Screening crystals of three elements by maximum zone-centre phonon frequency without LO shift

Among 15 crystals of three elements, we search for one whose maximum zone-centre phonon frequency without LO shift is 1209.8 cm⁻¹ within 30.0 cm⁻¹. The candidates are calculated one by one with PET-OMat-S, using UPET. For each candidate, the mean nearest-neighbour distance from earlier calculations is listed here.

```
candidate          mean nearest-neighbour distance (Å)
NaRuO2 (R-3m)                                     2.17
InNi3Bi (P-6m2)                                   2.55
Fe3Au3O8 (R32)                                    1.99
La2Ni5Cu5 (Amm2)                                  2.55
MnCo4Ni3 (P-4m2)                                  2.47
Mo3Si3C5 (Cm)                                     1.92
NbV2Al (Ama2)                                     2.51
Ge2Sn3C9 (R3m)                                    1.82
Co3Ni3Pt2 (P4mm)                                  2.56
GaIn5Sb6 (P3m1)                                   2.83
CuPdO2 (R-3m)                                     1.97
YV3O6 (R3)                                        2.05
LaZnPt2 (P4/mmm)                                  2.86
CoIr2Ru (Cm)                                      2.63
InCo2Ge (Heusler)                                 2.63
```

In crystals of three elements, as earlier results show, the maximum zone-centre phonon frequency without LO shift mostly decreases as the mean nearest-neighbour distance becomes larger. This served as our guide in the search.

The search begins with NaRuO2. Its maximum zone-centre phonon frequency without LO shift is 476.7 cm⁻¹. The result is below the target. We therefore pick Ge2Sn3C9, whose mean nearest-neighbour distance is smaller at 1.82 Å, and obtain 1201.3 cm⁻¹. Since this crystal meets the target, we stop here.